**Finding the biaxial strain in the (001) plane that gives ScBSe3 (I-4m2) a set mean nearest-neighbour distance**

Goal: a mean nearest-neighbour distance of 2.3538 Å ± 0.0040 Å for ScBSe3 (I-4m2), by varying the biaxial strain in the (001) plane. Calculations: PBE, CP2K 2026.2. The calculations can be run at -1.5, 0, +1.5 and +3 % and at no other setting.

At 0 %: 2.3302 Å.
Stretching a crystal usually moves its atoms apart. With the value too low, the search moves to +1.5 %, which gives 2.3555 Å.
The target of 2.3538 Å is met within the tolerance, and the search stops here.